The task is to find the pressure for which the lattice parameter c of LiICl2 (R-3m) equals 9.530 Å, allowing 0.004 Å. Runs are done with PBE+D4 in CP2K. Only 0, 1.5, 3 and 4.5 GPa can be run, and nothing else is available.

The first calculation, at 0 GPa, comes out at 9.611 Å.

3 GPa next, because the value is too high and pressure usually shortens the lattice parameters. Result: 9.552 Å.

A straight line through the last two runs reaches the target at about 4.1 GPa. Nearest available setting is 4.5 GPa, which gives 9.529 Å.

That meets the target of 9.530 Å within tolerance. No further runs needed.